Which biaxial strain in the (001) plane gives the target band gap in BeSO4 (I-4)

At which biaxial strain in the (001) plane does the band gap of BeSO4 (I-4) reach 6.950 eV, to within 0.004 eV? Calculations with PBEsol in VASP answer this. The available settings are -2.4, -1.2, 0, +1.2 and +2.4 %, and no others.

At 0 %, the first calculation gives 7.001 eV. That is too high, and one run does not show which way to go. A second run at +2.4 % gives 6.952 eV. That is within the tolerance, so the search ends here.